## Search among crystals of space group P6_3/mmc for a target density

Goal: find among 9 crystals of space group P6_3/mmc a crystal whose density is 7.007 g/cm³, within 0.200 g/cm³. Each candidate was calculated separately with PET-OMat-S in UPET 0.3.1.

For each candidate, the mean atomic mass was known beforehand:

```
candidate	mean atomic mass (u)
YbC6	35.0
V2AlC	35.2
Nb2PN	57.7
InCoNi	77.5
Co3Ag	71.2
WB2	68.5
La3Al	110.9
YMnO3	38.4
MgVAs2	56.3
```

Earlier results had shown that, for crystals of space group P6_3/mmc, the mean atomic mass and density mostly rise together, a higher mean atomic mass going with a higher density. This informed the choice.

The search began with Co3Ag. Its density was 9.287 g/cm³. This was too high, so a crystal with a lower mean atomic mass came next: MgVAs2, whose mean atomic mass is 56.3 u. It gave 5.188 g/cm³. A linear estimate gave about 62.9 u for the mean atomic mass. The closest candidate left was Nb2PN, with 57.7 u, and it came out at 7.031 g/cm³. That matched the target of 7.007 g/cm³, and no further crystals were checked.